Target: density of Sb2Te2S (R3m) equal to 6.195 g/cm³, tolerance 0.006 g/cm³. Variable: biaxial strain in the (0001) plane. Method: PBE+D3(BJ). Program: VASP 6.6.1. Runs are available only at the following settings: 0, +0.75, +1.5 and +2.25 %.

Starting at +2.25 %, the result is 6.084 g/cm³. As stretching a crystal usually lowers its density, a value that is too low indicates on which side to continue. The next run uses +1.5 % and yields 6.119 g/cm³. The last two results, joined by a straight line, put the target near -0.13 %. The run is made at 0 %, the closest available setting, and gives 6.199 g/cm³. The search is terminated: the tolerance is satisfied after three runs.